One of 8 point defects in crystals that contain arsenic is to be identified whose change in volume per atom comes to -2.9 %, within 0.1 %. The candidates are calculated in turn with GFN1-xTB in tblite.

The distance to the site's neighbours of each candidate is known from earlier calculations and is listed in the following table.

| candidate | crystal structure | defect | mean distance to neighbours (Å) |
|---|---|---|---|
| Al5Ga2As7 | C2 | Zn-doped, cell of 28 atoms | 2.55 |
| AlGa4As2P3 | Imm2 | 25% Ge | 2.54 |
| Al4Ga3As7 | R3m | Mg-doped, cell of 42 atoms | 2.50 |
| Ga6SbAs5 | P3m1 | Si-doped, cell of 36 atoms | 2.39 |
| InAs | zinc blende | 12.5% Mg | 2.49 |
| In2AsP | P-4m2 | S-doped, cell of 32 atoms | 2.61 |
| In4AsP3 | R3m | Pb-doped, cell of 32 atoms | 2.64 |
| Ga3AlAs4 | Amm2 | 16.7% Ge | 2.57 |

Within point defects in crystals that contain arsenic, those with a larger distance to the site's neighbours have in earlier results mostly shown a larger change in volume per atom. The next candidate is chosen with this in mind.

The first calculation, for S-doped In2AsP, yields a change in volume per atom of 0.3 %.

Too high a result calls for a smaller distance to the site's neighbours. The candidate InAs with 12.5% Mg, at 2.49 Å, gives -3.0 %.

With this result the search among the crystals is complete, after two runs.